Here the task is to tune the pressure until the density of TiGeO4 (Cmmm) is 5.250 g/cm³, within 0.008 g/cm³. The runs are done with PBEsol in VASP 6.6.1. The available runs cover 0, 2.5, 5 and 7.5 GPa, and no other settings.

Our first run is at 0 GPa. The result is 5.144 g/cm³.
We move to 2.5 GPa, since the value so far is too low and pressure raises the density. This run gives 5.199 g/cm³.
From a straight line through the last two points, the target should lie near 4.8 GPa. The closest setting we can use is 5 GPa, and there the result is 5.253 g/cm³.
This lies within the tolerance of the target, so no further runs are needed.